At which biaxial strain in the (001) plane the maximum zone-centre phonon frequency without LO shift of TiH (P4_2/mmc) reaches 1426 cm⁻¹, within 3 cm⁻¹, is determined below by a series of r2SCAN calculations in VASP. The available runs are restricted to the settings -2.4, -1.2, 0, +1.2 and +2.4 %.

The search starts at 0 %, where the result is 1437 cm⁻¹. This is above the target, and a single run does not show in which direction to move. A second run is therefore made at +1.2 %. It gives 1425 cm⁻¹. The value is within the tolerance of the target, so the search stops here, after two runs in total. From interpolation between the runs, exactly 1426 cm⁻¹ corresponds to a setting of about +1.10 %.